At which pressure does the density of Cs2AgBiBr6 (Fm-3m) reach 5.649 g/cm³, within 0.040 g/cm³? Calculations with HSE06 in VASP answer this. Calculations can be done at 0, 2, 4 and 6 GPa and at no other setting.

Starting at 0 GPa, the result is 4.745 g/cm³. It is known that pressure raises the density. With the current value too low, the search continues at 2 GPa, which yields 5.117 g/cm³. A straight line through the two latest results crosses the target near 4.9 GPa. The closest available setting is 4 GPa, and it yields 5.402 g/cm³. The last two runs, joined by a straight line, point to about 5.7 GPa. At 6 GPa, the nearest setting available, the result is 5.638 g/cm³. With this value the target of 5.649 g/cm³ is met, and no further run is needed.